Calculations with HSE06@PBE in GPAW 26.7.0, carried out for one candidate at a time, are used to find which of 11 single layers has an ionisation energy of 5.1 eV within 0.1 eV. Before these calculations, the structures had been relaxed using rev-vdW-DF2.

From earlier calculations, the candidates have the following values of band gap.

```
candidate  band gap (eV)
BaSn2PbF8            5.4
Ge4TeSe3             1.3
PbBr2                3.7
InI                  2.9
GeSnPCl              1.6
ZnPtO2               2.2
Sn2TeSe              1.0
Ge2Sb2S5             1.0
Ge2BrN               1.4
PbI2                 3.3
PbCl2                4.1
```

For single layers, previous results show a higher ionisation energy in most cases where the band gap is larger. This relation directs the search.

The initial calculation, for Ge4TeSe3, yields 4.6 eV. As the result falls short of the target, the next candidate has a larger band gap. This is GeSnPCl, at 1.6 eV, which gives 5.8 eV. By a linear estimate, the target corresponds to a band gap of about 1.4 eV. Ge2BrN, whose band gap of 1.4 eV is nearest among the remaining candidates, yields 5.5 eV. The search ended without a match. The results so far and the rule that guided the search place the wanted crystal at a band gap between 1.3 eV and 1.4 eV, but none of the untried candidates lies in that range. The closest result was that of Ge2BrN, at 5.5 eV.